Here is how I searched the 12 films with (11-20) faces for one with an ionisation energy of 5.545 eV, to within 0.050 eV. Each ionisation energy was calculated separately with RPBE in SIESTA. For the structures, I took the ones previously relaxed with PBE.

The following table gives the band gap of all the candidates, as found in earlier calculations.

```json
[
  {"candidate": "Cd5Se4S(11-20)", "crystal structure": "R3m", "film": "8.7 Å", "band gap (eV)": 1.671},
  {"candidate": "ZnSiN2(11-20)", "crystal structure": "P3m1", "film": "9.2 Å", "band gap (eV)": 1.124},
  {"candidate": "GaAs(11-20)", "crystal structure": "wurtzite", "film": "12.2 Å", "band gap (eV)": 1.208},
  {"candidate": "AlB2P3(11-20)", "crystal structure": "P3m1", "film": "3.4 Å", "band gap (eV)": 1.534},
  {"candidate": "TiSiC2(11-20)", "crystal structure": "P6_3mc", "film": "8.0 Å", "band gap (eV)": 0.917},
  {"candidate": "Si3Ge2Sn(11-20)", "crystal structure": "P3m1", "film": "4.1 Å, H-capped", "band gap (eV)": 2.190},
  {"candidate": "Ga2O3(11-20)", "crystal structure": "R-3", "film": "7.6 Å", "band gap (eV)": 2.158},
  {"candidate": "Zn5Se2S3(11-20)", "crystal structure": "R3m", "film": "3.9 Å", "band gap (eV)": 3.350},
  {"candidate": "LaGaO3(11-20)", "crystal structure": "R-3c", "film": "8.4 Å", "band gap (eV)": 2.675},
  {"candidate": "Cd2HgSeS2(11-20)", "crystal structure": "P3m1", "film": "4.3 Å", "band gap (eV)": 2.067},
  {"candidate": "AlIn4As5(11-20)", "crystal structure": "R3m", "film": "6.5 Å", "band gap (eV)": 0.605},
  {"candidate": "AlAs(11-20)", "crystal structure": "wurtzite", "film": "8.1 Å", "band gap (eV)": 1.816}
]
```

Earlier results for films with (11-20) faces show that those with a larger band gap mostly have a higher ionisation energy, and I used this to guide the choice.

For AlAs(11-20), the first one I calculated, the result was 5.340 eV.

Being too low, the result pointed to a crystal with a larger band gap. That was Ga2O3(11-20), at 2.158 eV, with a result of 7.551 eV.

Being too high, the result pointed to a crystal with a smaller band gap. That was Cd2HgSeS2(11-20), at 2.067 eV, with a result of 5.572 eV.

This is therefore the crystal the search was meant to find, reached after three runs.